A target mean nearest-neighbour distance among crystals of space group R3m

Among 10 crystals of space group R3m, the task is to find a crystal whose mean nearest-neighbour distance is 2.6825 Å to within 0.0300 Å. The mean nearest-neighbour distance is calculated with PBE+D3, in CP2K, candidate by candidate.

The candidates are listed below with their mean atomic mass, which is already known.

| candidate | mean atomic mass (u) |
|---|---|
| CuCNO | 26.39 |
| Mg3Zn4O7 | 31.89 |
| ZnCdTe2 | 108.25 |
| AlGaSbP | 62.36 |
| HgPbSe2 | 141.43 |
| Si4PbC5 | 37.96 |
| GaAlAs2 | 61.64 |
| GaInSbAs | 95.31 |
| AlGaSbAs | 73.35 |
| AlGaSbN | 58.12 |

Among crystals of space group R3m, a higher mean atomic mass has mostly gone with a larger mean nearest-neighbour distance in earlier results. The choice follows this.

1. The first candidate is AlGaSbN, with a mean nearest-neighbour distance of 2.1249 Å.
2. Too low, so the search moves to a higher mean atomic mass and takes ZnCdTe2, with 108.25 u. The result is 2.7008 Å.

The search ends with this crystal, which meets the target after two runs.